This memo tracks a search: for SrHfO3 (cubic perovskite), what pressure brings the band gap to 6.253 eV within 0.005 eV? Each run uses PBE0@PBE in GPAW 26.7.0. Structural relaxation was done separately and earlier, with PBE. For this study, runs are limited to 0, 3, 6 and 9 GPa, with nothing in between.

Starting point: 0 GPa, which gives 6.221 eV.

The starting run used an end-of-range setting, and the result undershot. Only one side is left to try, so 3 GPa comes next, with a result of 6.255 eV.

The search ends here, since this is within the tolerance. Total: two runs.

For the record, an interpolation between runs puts exactly 6.253 eV at about 2.82 GPa.